Runs with r2SCAN in the unnamed plane-wave code were made to find the thickness of a film with (010) faces at which AlBN2 (Pmc2_1) had a band gap of 2.540 eV, within 0.001 eV. Calculations could be carried out only at 5, 10.1, 15.1 and 20.1 Å.

The search began at 20.1 Å, which gave 2.538 eV.

The first run sat at one end of the range of settings and fell short of the target. With settings left on one side only, 15.1 Å was chosen next. It gave 2.540 eV. This met the tolerance, and no further runs were needed. In total, two runs were made.